The pressure is sought at which WMoSe6 (Pmma) has a lattice parameter c of 5.9648 Å, within 0.0100 Å, using calculations with PBE+D3(BJ) in VASP. Runs could be performed at 0, 0.5, 1 and 2 GPa and at no other settings.

At 0 GPa, the first run yields 6.0357 Å. The value so far is too high. Since pressure usually shortens the lattice parameters, the next setting is 1 GPa, which gives 5.8977 Å. Drawn through the last two runs, a straight line meets the target at about 0.51 GPa. The next run is at 0.5 GPa, the nearest setting, and gives 5.9588 Å. With this value inside the tolerance, no further runs are needed.

All runs are collected in the table below, in chronological order.

```
pressure (GPa)   c (Å)
0               6.0357
1               5.8977
0.5             5.9588
```